# Finding the biaxial strain in the (001) plane that gives BaSrTe2O6 (Pm) a chosen volume per atom

At which biaxial strain in the (001) plane does the volume per atom of BaSrTe2O6 (Pm) reach 16.983 Å³, within 0.030 Å³? Calculations with LDA in VASP answer the question. Calculations are available only at 0, +1, +2 and +3 %.

The calculation at 0 %, the first in the series, gives 16.562 Å³. So far the value is too low. It is known that stretching a crystal usually gives it more volume, and this points to +1 % as the next setting. The calculation there gives 16.768 Å³. A linear estimate from the two latest runs gives about +2.0 %. Running at +2 %, the closest available setting, yields 16.985 Å³. Since the value is now within the tolerance, no further runs are needed. The search took three runs in all.